We look among 12 crystals with the cubic perovskite structure for one with a bulk modulus of 102 GPa, within 5 GPa. Each candidate is calculated separately with MACE-MPA-0 in MACE.

Before starting, it helps to collect what earlier calculations tell us about the mean nearest-neighbour distance of each candidate:

| candidate | mean nearest-neighbour distance (Å) |
|---|---|
| KMnF3 | 2.32 |
| AlRuO3 | 1.98 |
| SrHfO3 | 2.24 |
| CaSiO3 | 1.95 |
| CaGeO3 | 2.05 |
| PaBaO3 | 2.43 |
| SrGeS3 | 2.61 |
| MgPbO3 | 2.26 |
| CsGaCl3 | 2.83 |
| NbPbO3 | 2.23 |
| CaSnO3 | 2.20 |
| NiHgF3 | 2.20 |

What we know from crystals with the cubic perovskite structure is that a larger mean nearest-neighbour distance tends to come with a lower bulk modulus. The choice of candidates follows from this. The first calculation, for SrHfO3, gives 164 GPa. The value exceeds the target. Next is PaBaO3, with a larger mean nearest-neighbour distance, namely 2.43 Å. The calculation gives 104 GPa. This crystal matches the target of 102 GPa, and the search ends after two runs.